# Selecting one of the crystals that contain tantalum by minimum direct gap

I looked among 10 crystals that contain tantalum for a minimum direct gap of 4.651 eV, within 0.100 eV. The minimum direct gap was calculated for one candidate after another, with G0W0@PBE in ABINIT. For the structures I relied on a prior relaxation with PBE.

Below, each candidate is listed with its known mean atomic mass.

```
candidate         structure  mean atomic mass (u)
TaBiO4                 Cmmm                 75.65
TaFeSb         half-Heusler                119.52
LiTaO3     cubic perovskite                 47.18
TaAlO4                P-4m2                 45.32
NaTaO3     cubic perovskite                 50.39
TaAgO3     cubic perovskite                 67.36
LaTaO4                P-4m2                 63.98
ScTaO4                P-4m2                 48.32
YTaO4                 P-4m2                 55.64
TaAsO4                 Cmmm                 53.31
```

For crystals that contain tantalum, earlier results indicate that a higher mean atomic mass mostly goes with a smaller value of minimum direct gap, and I chose the candidates with this in mind. I started with ScTaO4, which gives 4.242 eV. The result lies below the target, so the next candidate was TaAlO4, with a lower mean atomic mass of 45.32 u. Its result is 4.634 eV. I therefore take this crystal as the answer to the search, after two runs in total.